To find where the minimum direct gap of GeO2 (rutile) comes to 1.526 eV, within 0.010 eV, we vary the biaxial strain in the (001) plane and calculate each setting with PBE in FLEUR MaX-R8.1. The atomic positions and cell shapes are relaxed beforehand with PBEsol. Only the settings -1.6, -0.8, 0, +0.8 and +1.6 % are available for calculation.

We start at +0.8 % and obtain 1.548 eV.

That is too high, and one run does not show which way to go, so we try +1.6 %. It gives 1.491 eV. Neither +0.8 % nor +1.6 % hits the target within the tolerance, although these neighbouring settings bracket 1.526 eV. The closest result belongs to +0.8 %, at 1.548 eV. Drawing a straight line between the two gives an estimate of about +1.11 % for where the target lies.